Objective: find the biaxial strain in the (001) plane at which the strain normal to the plane of SrRuO3 (I4/mcm) reaches 2.0 %, within 0.2 %. Method: MACE-MPA-0 calculations in MACE. Calculations can be carried out for -1.6, -0.8, +0.8 and +1.6 % only, and at no other setting.

The search starts at +1.6 %, which gives -1.8 %. A crystal that is stretched in a plane usually gets thinner across it. With the value too low, this points to +0.8 % as the next setting. Result: -0.9 %.

From a straight line through the two latest results, the target falls at roughly -1.78 %. The closest available setting is -1.6 %. It yields 2.0 %. This satisfies the tolerance, so no further runs are needed. Total: three runs.